Looking for the biaxial strain in the (001) plane that gives LaAlO3 (cubic perovskite) a band gap of 3.107 eV (within 0.020 eV). Using PBEsol in VASP. The available settings are -2.25, -1.5, -0.75 and 0 %. Nothing in between can be run.

Run 1, at 0 %, gives 3.426 eV. Too high at the first run, which sat at the edge of the settings. So we can only go one way. The next run uses -0.75 %. Result: 3.271 eV. From a straight line through the last two results: about -1.54 %. Nearest setting, -1.5 %, gives 3.111 eV. That is within the tolerance. We stop here.